Goal: find, among 11 crystals of space group Imm2, a crystal whose density is within 0.100 g/cm³ of 5.039 g/cm³. The density of each candidate is calculated separately with CHGNet 0.3.0 in the chgnet package.

The mean atomic mass of each candidate, known beforehand, is listed here.

| candidate | mean atomic mass (u) |
|---|---|
| SiGe2 | 57.78 |
| MgCdHg3S5 | 89.88 |
| Pd4S5F3 | 53.58 |
| SnPb4Te4Se | 153.69 |
| Al3AsP2 | 36.30 |
| In2Te3 | 122.49 |
| Mg3Te2Se | 67.85 |
| Al3As2P | 43.63 |
| Ga3In2As3P2 | 72.55 |
| In3SbP2 | 88.03 |
| Al2BAsP2 | 33.61 |

Among crystals of space group Imm2, a higher mean atomic mass has mostly gone with a higher density in earlier results, and the search uses this as a guide.

For MgCdHg3S5, the first candidate, the density comes out at 5.705 g/cm³.

Above target, so the search moves to Mg3Te2Se, with a lower mean atomic mass (67.85 u), and obtains 3.530 g/cm³.

Linear estimate from the last two results: a mean atomic mass of about 83.13 u. Nearest remaining candidate: In3SbP2 (88.03 u). Result: 5.015 g/cm³.

The search therefore ends: this is the crystal sought.